At which biaxial strain in the (100) plane does Ti2TaAl11Ni2 (P4mm) have a density of 4.690 g/cm³? We accept a deviation of 0.009 g/cm³. The calculations use PBE in VASP. Pick the setting from this list: 0, +1, +2 and +3 %. Other values cannot be run.

We start at 0 %. The result is 4.754 g/cm³. So far the result is too high. We use a known fact here: stretching a crystal usually lowers its density. This points to +2 %, which gives 4.637 g/cm³. A straight line through the last two runs reaches the target at about +1.1 %. The nearest available setting is +1 %. It gives 4.695 g/cm³. This is close enough to 4.690 g/cm³. We stop after three runs.

The table below lists all runs in the order in which they were made.

| strain (%) | density (g/cm³) |
|---|---|
| 0 | 4.754 |
| 2 | 4.637 |
| 1 | 4.695 |